# Finding a crystal with a given change in volume per atom among yttrium-doped crystals

Here is our question. Which of 11 yttrium-doped crystals has a change in volume per atom of -1.95 %, within 0.20 %? We calculate the change in volume per atom for one candidate at a time, using r2SCAN in VASP.

Earlier calculations give the distance to the site's neighbours of each candidate. The table below lists these values.

```
candidate  crystal structure                     defect  mean distance to neighbours (Å)
HfNb3C4                 R-3m  Y-doped, cell of 32 atoms                           2.3760
Zr3HfO8                 Amm2  Y-doped, cell of 24 atoms                           2.2916
Bi2SeO2               I4/mmm  Y-doped, cell of 25 atoms                           2.2880
Al2SiO5                 Pnma  Y-doped, cell of 32 atoms                           2.1813
Zn3CdO4                   Pm  Y-doped, cell of 32 atoms                           2.1391
SrPd2Ge2              I4/mmm  Y-doped, cell of 25 atoms                           3.3792
LuH2                fluorite  Y-doped, cell of 24 atoms                           2.2213
MgZnO2                    Cm  Y-doped, cell of 36 atoms                           2.1412
MgO2                    Pa-3  Y-doped, cell of 48 atoms                           2.2442
SrAl4                 I4/mmm  Y-doped, cell of 25 atoms                           3.4442
LiSc2Pt              Heusler  Y-doped, cell of 32 atoms                           2.9327
```

Earlier results for yttrium-doped crystals show a trend. Those with a larger distance to the site's neighbours mostly have a smaller change in volume per atom. We use this to guide our choice.

We start with Y-doped Zr3HfO8. The calculation gives 2.10 %. This result is too high. So we pick a crystal with a larger distance to the site's neighbours. We choose Y-doped LiSc2Pt, whose distance to the site's neighbours is 2.9327 Å. It gives 1.42 %. The result is above what we want. We turn to Y-doped SrAl4, which has a larger distance to the site's neighbours of 3.4442 Å. Its calculation gives -2.18 %. A linear estimate from the last two results places the target near a distance to the site's neighbours of 3.4115 Å. The closest remaining candidate is Y-doped SrPd2Ge2, at 3.3792 Å, giving -2.02 %. Here we have found the crystal we were looking for. No more candidates need checking.